**Mean nearest-neighbour distance of K2CuPbCl6 (Fm-3m) as a function of pressure**

The aim is to find the pressure at which K2CuPbCl6 (Fm-3m) has a mean nearest-neighbour distance of 2.6633 Å, within 0.0020 Å. The mean nearest-neighbour distance is calculated with r2SCAN in VASP 6.6.1. Calculations are available only at 0, 0.5, 1 and 1.5 GPa.

We start at 0 GPa, which gives 2.6994 Å.

The value so far is too high. Since pressure usually brings the atoms closer together, the next setting is 1 GPa, which gives 2.6748 Å.

The last two runs, joined by a straight line, point to about 1.47 GPa. At 1.5 GPa, the nearest available setting, the result is 2.6635 Å.

This meets the target of 2.6633 Å within the tolerance, and no further runs are needed.